The task is to find a crystal with a shear modulus of 18.41 GPa, within 2.00 GPa, among 16 crystals of space group P2 that contain oxygen. Calculations run one by one with SevenNet-l3i5 in SevenNet 0.13.0.

The volume per atom of each candidate is known from earlier calculations. The table below lists them.

| candidate | volume per atom (Å³) |
|---|---|
| HfSi2GeO8 | 10.56 |
| TiSiO4 | 16.95 |
| LaLuTa2O8 | 13.28 |
| Li6SbAsO8 | 9.30 |
| Hf2TiRuO8 | 11.53 |
| LuScTa2O8 | 12.34 |
| NdYTa2O8 | 13.12 |
| ZrHfSiGeO8 | 10.36 |
| Co2WTeO8 | 11.46 |
| ZnCdW2O8 | 12.45 |
| ScTa2AlO8 | 11.16 |
| Li6NbAsO8 | 9.30 |
| Si3SnO8 | 8.93 |
| LaYTaNbO8 | 13.39 |
| SiGeSnPbO8 | 10.94 |
| Hf2GeSnO8 | 11.64 |

Among crystals of space group P2 that contain oxygen, a larger volume per atom mostly goes with a lower shear modulus. This is known from earlier results. The search uses it to pick candidates. The first candidate is ScTa2AlO8. Its shear modulus comes out as 76.58 GPa. The result is above the target. TiSiO4 has a larger volume per atom (16.95 Å³) and is tried next. It gives 18.45 GPa. This is the crystal the search was for. The search ends.